The task is to find the biaxial strain in the (001) plane at which Ni4Pt4Si7Ge (Pm) has a volume per atom of 13.6 Å³, within 0.1 Å³, using SevenNet-0 in SevenNet 0.13.0. Calculations are available only at -3.6, -2.4, -1.2 and 0 %.

At 0 %, the first run gives 14.0 Å³. So far the result is too high, and stretching a crystal usually gives it more volume. The search therefore continues with −2.4 %, giving 13.8 Å³. Right direction, not far enough: the next run, at −3.6 %, gives 13.6 Å³. That is close enough to 13.6 Å³. The search needed three runs in all.